Problem: which of 15 films with (001) faces that contain oxygen has an electron affinity of 4.2 eV, to within 0.2 eV? We calculate the electron affinity with r2SCAN in VASP 6.6.1, one candidate at a time. Before the calculations, all structures were relaxed with a different method, PBE.

The table below lists the band gap for each candidate, taken from earlier calculations.

```
candidate,crystal structure,film,band gap (eV)
SrO(001),rock salt,7.8 Å,2.825
MgTi2O5(001),Cmcm,15.2 Å,2.555
SrCO3(001),Pnma,12.7 Å,4.437
Si5Se2O8(001),–,"9 Å, Se at the surface",2.833
TiO2(001),–,"7 Å, O at the surface",1.869
ScGaO3(001),C2/m,11.7 Å,2.950
GeO2(001),–,"11 Å, O at the surface",2.557
Ba2TiO4(001),I4/mmm,20.2 Å,2.170
Ti3Se2O4(001),–,"7 Å, Se at the surface",0.818
TiWO4(001),P2_1/c,9.9 Å,0.416
Ge5S2O8(001),–,"9 Å, S at the surface",1.889
ZrTiO4(001),P2/c,10.3 Å,2.717
HfTiO4(001),P2/c,10.2 Å,2.608
Li2HIO(001),Pnma,13.2 Å,4.389
Ag2CO3(001),P2_1/m,5.0 Å,1.807
```

Previous results for films with (001) faces that contain oxygen indicate that the electron affinity is mostly smaller when the band gap is larger. That helps us choose among the candidates.

1. The first calculation, for MgTi2O5(001), gives 3.9 eV.
2. With the value too low, the next choice is Ba2TiO4(001), which has a smaller band gap of 2.170 eV and gives 1.1 eV.
3. This is a step in the wrong direction: Ba2TiO4(001) moved away from the target even though the band gap suggested otherwise. We carry on. As the value falls short of the target, the next candidate is chosen with a smaller band gap. This is TiWO4(001) (0.416 eV), which yields 4.7 eV.
4. Drawing a straight line through the last two results, we expect the target at a band gap of roughly 0.660 eV. We take Ti3Se2O4(001) (0.818 eV) and obtain 5.6 eV.
5. Here the trend breaks down: Ti3Se2O4(001) ends up further from the target. We keep in mind that the band gap is only a rough guide and continue. Since the value is too high, the search moves to a larger band gap: Ag2CO3(001) (1.807 eV), giving 4.2 eV.

This crystal matches the target of 4.2 eV, and the search ends after five runs.